This search asks which biaxial strain in the (001) plane gives GaPt2Sb (Pmn2_1) a density of 13.53 g/cm³, with a tolerance of 0.02 g/cm³. The answer comes from a series of calculations with WC in SIESTA. Only -1.2, 0, +1.2 and +2.4 % are available as settings for the runs, and any answer must be chosen from among them.

To get started, we calculate at 0 % and obtain 13.41 g/cm³. Since the result so far is too low and since stretching a crystal usually lowers its density, the sensible next step is -1.2 %. Running it gives 13.52 g/cm³. The result lies within the tolerance, which means the search is finished. Reaching 13.53 g/cm³ took two runs.